Problem: at which biaxial strain in the (0001) plane does the minimum direct gap of Sr2SiCO6 (R32) reach 3.33 eV, to within 0.01 eV? This is answered by calculations with PBE in CP2K 2026.2. The runs are restricted to 0, +1, +2 and +3 %, and no other settings are available.

The first run, at 0 %, gives 3.52 eV.
The first run, at the outermost setting, gave a value that is too high. With that, the search can only move in one direction. Next comes +1 %, with a result of 3.47 eV.
A straight line through the last two runs reaches the target at about +3.8 %. The nearest available setting is +3 %, which gives 3.33 eV.
That lies within the tolerance, and the search is complete after three runs.